Setting the mean nearest-neighbour distance of NbAlRu2 (P4/mmm) by variation of shear strain between [110] and [001]

At which shear strain between [110] and [001] does the mean nearest-neighbour distance of NbAlRu2 (P4/mmm) reach 2.62 Å, within 0.01 Å? This is determined by calculations with PET-OMAD-S in UPET. Calculations can be carried out at 0, +2.25, +4.5 and +6.75 % and at no other settings.

Starting at 0 %, a value of 2.64 Å is found. +4.5 % was chosen next, because the first run, made at one end of the range, had given a value that was too high and left settings on only one side. It gave 2.59 Å. By a straight line through the two latest results, the target lies at about +1.8 %. The run at +2.25 %, nearest to it, gives 2.62 Å. The value is within the tolerance, and the search was stopped here, after three runs.